Finding the biaxial strain in its plane that gives Sn2TeSe (single layer) its target band gap

This search fixes the biaxial strain in its plane for which Sn2TeSe (single layer) reaches a band gap of 0.7 eV, give or take 0.1 eV. Calculations: HSE06, VASP. We can run the calculations only at -2.4, -1.2, 0, +1.2 and +2.4 %.

We begin with +2.4 %, which yields 1.1 eV. The first run sits at an end of the available settings and comes out too high. That leaves settings on one side only. Next is +1.2 %, which gives 1.0 eV. From the last two runs a straight line gives roughly −2.4 %. We take −2.4 % as the nearest setting. Result: 0.4 eV. The target lies between the results at −2.4 % and +1.2 %, so we run next at 0 %, between them. It gives 0.9 eV. A straight line through the last two runs reaches the target at about −1.0 %. The nearest available setting is −1.2 %, and it gives 0.7 eV. The result falls within the tolerance, and the search ends.